### The formation energy across crystals of the CsCl type that contain silicon: finding a match to a target

Among 10 crystals of the CsCl type that contain silicon, we look for one with a formation energy of −0.47 eV/atom, within 0.04 eV/atom. Each candidate is calculated in turn, using PBE in VASP. Earlier calculations give the following values of volume per atom for the candidates.

| candidate | volume per atom (Å³) |
|---|---|
| PtSi | 14.6 |
| YSi | 22.1 |
| FeSi | 10.5 |
| PdSi | 14.4 |
| SiSn | 21.3 |
| NiSi | 11.4 |
| RuSi | 12.6 |
| CoSi | 10.8 |
| MoSi | 14.1 |
| InSi | 21.3 |

Earlier results for crystals of the CsCl type that contain silicon show that those with a larger volume per atom mostly have a higher formation energy. This guides the choice of the next candidate.

We start with YSi, whose formation energy comes out as −0.42 eV/atom.

Too high. The next candidate, SiSn, has a smaller volume per atom (21.3 Å³) and gives 0.47 eV/atom.

The result for SiSn runs against the guide and away from the target, which shows that the volume per atom alone does not settle the matter. The search continues. To bring the value down, we pick FeSi, whose volume per atom of 10.5 Å³ is smaller. This yields −0.49 eV/atom.

So this crystal is the answer, matching −0.47 eV/atom closely enough.